The goal was to find, among 10 single layers, a crystal with an effective hole mass of 3.74 mₑ, give or take 0.10 mₑ. Candidates were calculated one by one with LDA in CP2K. Before these calculations, the crystal structures had been relaxed with PBE+D3(BJ).

Below are the candidates together with their minimum direct gap, as found in earlier calculations.

| candidate | minimum direct gap (eV) |
|---|---|
| ZrBrN | 1.983 |
| V2O5 | 2.279 |
| YCl3 | 4.759 |
| ZrSn2S6 | 1.195 |
| Sb2Se3 | 0.793 |
| MoSe2 | 1.582 |
| GaSe | 1.970 |
| CuTe2Cl | 0.986 |
| GaIn5Se5S | 1.621 |
| ZnGa2S4 | 1.055 |

Previous calculations on single layers had shown a tendency for the effective hole mass to be larger when the minimum direct gap was larger. That tendency guided which candidate came next. Sb2Se3 was calculated first. Its effective hole mass came to 0.58 mₑ. That was too low, so the next candidate had a larger minimum direct gap: V2O5, with 2.279 eV. It gave 3.72 mₑ. This crystal met the target, and the search ended there.